The task is to find, among 12 crystals of space group Imma that contain oxygen, one whose band gap is 1.2 eV to within 0.2 eV. Each candidate is calculated in turn with PBE in the unnamed code. Earlier calculations give the formation energy of each candidate, listed in the table below.

```
candidate  formation energy (eV/atom)
SrRuO3                        -1.7826
YAlO3                         -3.2739
SrSnO3                        -2.1923
ScZnGaO4                      -2.2965
La2ZrHfO7                     -3.5122
TaCo2O4                       -1.5133
In2SiGeO7                     -1.8351
SrZrO3                        -3.2847
MnZnNiO4                      -1.3741
SrHfO3                        -3.3278
Al3O4                         -2.5348
GaInCdO4                      -1.5092
```

We can be guided by a trend seen before in crystals of space group Imma that contain oxygen: those with a higher formation energy mostly have a smaller band gap.

1. A calculation for La2ZrHfO7 comes first and yields 4.1 eV.
2. We are above the target, so we move to SrSnO3, with a higher formation energy of -2.1923 eV/atom. Its result is 1.6 eV.
3. A straight line through the last two results puts the target at a formation energy of about -1.9811 eV/atom. Of the remaining crystals, In2SiGeO7 comes nearest (-1.8351 eV/atom), and it gives 1.3 eV.

The result fits the target of 1.2 eV, so this is the crystal we wanted. In all, the search took three runs.